Using SIESTA with LDA, candidates from 13 films that contain arsenic are calculated one by one until the electron affinity matches 3.89 eV within 0.05 eV. The crystal structures were relaxed beforehand with PBE, a different method from the one used for these values.

For each candidate, the band gap was obtained in earlier calculations. The values are collected here.

| candidate | crystal structure | film | band gap (eV) |
|---|---|---|---|
| CdAs(001) | Pbca | 4.1 Å | 1.170 |
| In3As2P(11-20) | P3m1 | 8.6 Å | 0.924 |
| Al2GaAsP2(11-20) | P3m1 | 7.9 Å | 1.208 |
| Ga2SbAs(11-20) | R3m | 8.5 Å | 0.770 |
| Ga2AsP(11-20) | R3m | 4.0 Å | 1.771 |
| Ga3SbAs2(010) | Imm2 | 12.6 Å | 0.518 |
| GaInAs2(11-20) | R3m | 4.2 Å | 1.560 |
| Ga2In3AsP4(11-20) | R3m | 6.2 Å | 0.583 |
| AlGaInAs3(010) | Imm2 | 4.2 Å | 1.400 |
| GaInBAs3(11-20) | P3m1 | 3.9 Å | 1.516 |
| Ca4AsPI2(010) | C2/m | 8.7 Å | 1.473 |
| Al2Ga3Sb2As3(100) | I-4m2 | 8.4 Å | 0.717 |
| GaAlAs2(100) | P-4m2 | 6.1 Å | 0.316 |

The choice is guided by earlier results for films that contain arsenic, where a smaller electron affinity is mostly found together with a larger band gap.

First, GaInAs2(11-20) is calculated, giving 3.82 eV. That is too low, so the next candidate should have a smaller band gap: GaInBAs3(11-20), with 1.516 eV. It gives 3.91 eV. Since the result lies within the tolerance, the search is over and this crystal is the one sought.